# Control of the transverse strain of ZrTiGe2 (R-3m) by strain along [0001] under uniaxial stress

rev-vdW-DF2 calculations with CP2K 2026.2 locate the strain along [0001] under uniaxial stress giving ZrTiGe2 (R-3m) a transverse strain of 0.469 % (tolerance 0.070 %). Calculations are available only at -1.6, -0.8, +0.8 and +1.6 %.

We begin at +0.8 % and obtain -0.335 %.

The result so far is too low. Given that a crystal that is stretched in one direction usually shrinks across it, -0.8 % is run next and yields 0.344 %.

The last step did not go far enough. The next run, at -1.6 %, gives 0.689 %.

The search ends without a match. The target of 0.469 % falls between the results for -1.6 % and -0.8 %, adjacent settings, yet neither is within tolerance. The nearest is -0.8 % (0.344 %). Interpolating linearly, the target would be reached at about -1.09 %.